The task is to find which of 10 crystals of two elements has a shear modulus of 104.3 GPa, give or take 2.0 GPa. Each candidate is calculated in turn with PBE, using GPAW. For each of the candidates, the volume per atom is known from previous calculations:

| candidate | volume per atom (Å³) |
|---|---|
| SiGe (P6_3mc) | 22.067 |
| Li3Cu (Cu3Au type) | 15.417 |
| CdTe (zinc blende) | 35.860 |
| LaTe (rock salt) | 34.015 |
| Si3Ge (P-4m2) | 21.273 |
| AlRu (CsCl type) | 13.603 |
| SiGe (Pmm2) | 22.093 |
| BeS (wurtzite) | 14.601 |
| Si3Ge5 (P-43m) | 22.520 |
| HfO2 (I4_1/amd) | 14.369 |

Among crystals of two elements, a larger volume per atom has mostly gone together with a lower shear modulus in earlier results, and the search makes use of this.

First in line is SiGe (Pmm2), with a result of 55.2 GPa.

The result is below the target. Turning to a crystal with a smaller volume per atom, we pick HfO2 (14.369 Å³) and get 49.0 GPa.

The result for HfO2 moved away from the target, against the rule of thumb, so the volume per atom is not all that counts. The search goes on. To bring the value up toward the target, we take AlRu, with a smaller volume per atom of 13.603 Å³. Its result is 105.4 GPa.

The value now falls within the accepted range around the target, so this is the crystal the search was after.